## Reaching a chosen band gap in BaTiO3 (R3m) by adjusting biaxial strain in the (0001) plane

At which biaxial strain in the (0001) plane does the band gap of BaTiO3 (R3m) reach 2.80 eV, within 0.01 eV? To answer this, calculations with r2SCAN in VASP are run at several settings. A run is possible at each of 0, +0.5, +1 and +1.5 %, and these are the only settings we can use.

The search opens with a run at +1.5 %, and the result is 2.82 eV. The first run already used a setting at one end of the available range, and its value came out too high. Only settings on one side of it are therefore left to try, so the search moves on to +1 %, which gives 2.79 eV. The result is close enough to the target value of 2.80 eV to fall within the tolerance, and the search is complete after two runs. By interpolating between the results, we estimate that 2.80 eV exactly would correspond to about +1.167 %.